Target: a longitudinal speed of sound of 4.904 km/s, within 0.200 km/s, among 13 crystals of three elements. Each candidate is calculated separately with MACE-MPA-0 in MACE 0.3.16.

For each candidate, the mean nearest-neighbour distance from earlier calculations is as follows.

```json
[
  {"candidate": "Si22SnC (P1)", "mean nearest-neighbour distance (Å)": 2.284},
  {"candidate": "GaIn3Sb4 (Cm)", "mean nearest-neighbour distance (Å)": 2.775},
  {"candidate": "ScZnAu6 (Cm)", "mean nearest-neighbour distance (Å)": 2.903},
  {"candidate": "Ge4Te3Se (P4/mmm)", "mean nearest-neighbour distance (Å)": 2.918},
  {"candidate": "FeNiSb (P-62m)", "mean nearest-neighbour distance (Å)": 2.541},
  {"candidate": "Mn2FeGe (F-43m)", "mean nearest-neighbour distance (Å)": 2.487},
  {"candidate": "CoNi3Sn4 (P2/m)", "mean nearest-neighbour distance (Å)": 2.590},
  {"candidate": "CrBe2Co (Heusler)", "mean nearest-neighbour distance (Å)": 2.307},
  {"candidate": "Ge2CO6 (C2)", "mean nearest-neighbour distance (Å)": 1.561},
  {"candidate": "TaNb4N5 (Amm2)", "mean nearest-neighbour distance (Å)": 2.226},
  {"candidate": "YbScSi2 (Amm2)", "mean nearest-neighbour distance (Å)": 2.659},
  {"candidate": "CdGeO3 (R-3c)", "mean nearest-neighbour distance (Å)": 1.996},
  {"candidate": "Cu3AuSn4 (P2/m)", "mean nearest-neighbour distance (Å)": 2.663}
]
```

For crystals of three elements, previous results show the longitudinal speed of sound is mostly lower where the mean nearest-neighbour distance is larger. We use this to pick the next candidate.

Candidate 1 is CdGeO3, with a longitudinal speed of sound of 6.267 km/s. That's too high, so next is a crystal with a larger mean nearest-neighbour distance: CrBe2Co, at 2.307 Å. It gives 7.230 km/s. Against the rule of thumb, CrBe2Co moved away from the target. Mean nearest-neighbour distance is a guide, not the whole story. Since the value is too high, the next choice is ScZnAu6, whose mean nearest-neighbour distance is larger at 2.903 Å. The result is 3.049 km/s. A linear estimate from the two most recent results suggests a mean nearest-neighbour distance of approximately 2.639 Å. The nearest remaining candidate is YbScSi2, with 2.659 Å, which yields 4.978 km/s. So this crystal is the one, and no further candidates need checking.